Calculations with PBEsol in VASP serve to determine the share of Y replaced by Mg at which YB2 (P6/mmm) reaches a Young's modulus of 320.64 GPa, within 4.00 GPa. Calculations can be carried out only at the following settings: 0, 33.3, 66.7 and 100 %.

A first run at 66.7 % yields 306.45 GPa.

To find the direction, a second run is made at 0 %, because the first value is too low. The result is 366.85 GPa.

At 33.3 %, chosen between 0 % and 66.7 % because the target lies between their results, the run gives 319.64 GPa.

Here the result falls within the tolerance, which concludes the search.